## Finding the right biaxial strain in the (0001) plane for the band gap of RbAuC2N2 (R-3)

Our aim was to tune the biaxial strain in the (0001) plane until the band gap of RbAuC2N2 (R-3) came within 0.010 eV of 3.348 eV. All runs were done in Quantum ESPRESSO with PBEsol+D3(BJ). The structures we used were relaxed beforehand with a different method, PBE. Only the settings -1.6, -0.8, 0, +0.8 and +1.6 % were possible for the runs.

We started at 0 % and got 3.304 eV. The value is below the target, but from a single run we do not know in which direction to move. A second run at −1.6 % gives 3.197 eV. A linear estimate based on the last two runs gives about +0.66 %. We ran +0.8 %, as close to that as possible, and obtained 3.353 eV. That is within the tolerance, so the search stops here.